## Matching a target minimum direct gap within crystals of space group P-3m1

Among 12 crystals of space group P-3m1, we look for a minimum direct gap of 2.151 eV, within 0.100 eV, by computing one candidate at a time with PBE+D3(BJ) in Quantum ESPRESSO 7.5.

We list the formation energy of all candidates, taken from earlier calculations, in the table below.

```
candidate  formation energy (eV/atom)
GaInSe2                       −0.4876
Mg4H2O5                       −2.3338
ZnCd2I6                       −0.8222
ZnCd2Br6                      −1.0440
ZnCd2Cl6                      −1.1783
Ca2HN                         −0.8430
MgB2Br8                       −0.7575
Ga2TeSe                       −0.4035
CdF2                          −2.1305
CdBr2                         −1.0737
In2Cd2O5                      −1.2841
Ca2NCl                        −1.6897
```

The choice of candidates follows a trend seen in earlier results for crystals of space group P-3m1. In these, a higher formation energy usually comes with a smaller minimum direct gap. Our first calculation, for CdBr2, gives 2.803 eV. The result lies above the target, which points to MgB2Br8 with its higher formation energy of −0.7575 eV/atom. It yields 2.154 eV. With this result inside the tolerance, the search identifies this crystal and concludes after two runs.